KLaTi2O6 (Amm2): pressure needed for a given lattice parameter c

Target: a lattice parameter c of 5.4786 Å (within 0.0050 Å) for KLaTi2O6 (Amm2). The pressure is varied and each setting is calculated with MACE-MPA-0 in MACE. The answer is limited to the computed settings, which are 0, 2, 4 and 8 GPa.

The search begins at 0 GPa with a result of 5.5858 Å. So far the value is too high. It is known that pressure usually shortens the lattice parameters. Accordingly 2 GPa is tried next and yields 5.5434 Å. A linear estimate through the last two points gives about 5.1 GPa, so the next run is at 4 GPa. It yields 5.5185 Å. The last two results, joined by a straight line, point to about 7.2 GPa. At 8 GPa, the nearest setting, the result is 5.4819 Å. The result lies within the tolerance, and the search stops here.